Of 11 crystals of space group I-42m that contain sulfur, one with a minimum direct gap of 1.9 eV, within 0.1 eV, is sought. Each candidate is calculated in turn with HSE06 in VASP 6.6.1. The geometries used here come from a relaxation with r2SCAN. Known in advance, the mean atomic mass of every candidate:

```
candidate  mean atomic mass (u)
BeAg2GeS4                    53
Cu2HgSiS4                    61
Ag3AsS4                      66
K3AsS4                       40
MgCd3S4                      61
GaInAu2S4                    88
NaCu2SbS4                    50
Mg2InAgS4                    50
Li2GaInS4                    41
InCd2CuS4                    66
Na3AsS4                      34
```

Trend for crystals of space group I-42m that contain sulfur from earlier results: higher mean atomic mass, mostly smaller minimum direct gap. The candidates are chosen accordingly.

Starting with Na3AsS4, the minimum direct gap comes out as 3.6 eV. Too high. Next candidate, higher in mean atomic mass: Cu2HgSiS4 (61 u), with 1.6 eV. Too low, so a crystal with a lower mean atomic mass is next: BeAg2GeS4, with mean atomic mass 53 u. It gives 1.9 eV. The target is 1.9 eV, and this crystal meets it. Total: three runs.